# Finding the isotropic strain that gives MgTe (zinc blende) a target pressure

Using PBE in the unnamed plane-wave code, I searched for the isotropic strain that gives MgTe (zinc blende) a pressure of -1.37 GPa, within 0.20 GPa. I could only run the calculations at -3, -2.5, -2, -1.5, -1, -0.5, +1, +1.5, +2, +2.5 and +3 %.

I start at +1 %, which gives -0.96 GPa. Because compressing the lattice raises the pressure and the current value is too high, the next setting to try is +2.5 %. It gives -2.16 GPa.

A linear estimate gives about +1.51 %. The nearest setting to that is +1.5 %, where the result is -1.39 GPa. This falls within the tolerance, so I ended the search.